I wanted to find the share of Ba replaced by Sr at which Ba2ScNbO6 (P4/mmm) had a volume per atom of 13.798 Å³, to within 0.040 Å³, and ran MACE-MPA-0 calculations in MACE to find it. I was limited to runs at 0, 25, 50, 75 and 100 %, so no intermediate settings were tried.

I started at 50 %, which gave 14.210 Å³. Too high, and one point was not enough to know the direction. A second run at 25 % gave 14.392 Å³. The result moved the wrong way, so the next setting was 100 %, on the opposite side. It gave 13.820 Å³. Since that was close enough to 13.798 Å³, no further runs were needed.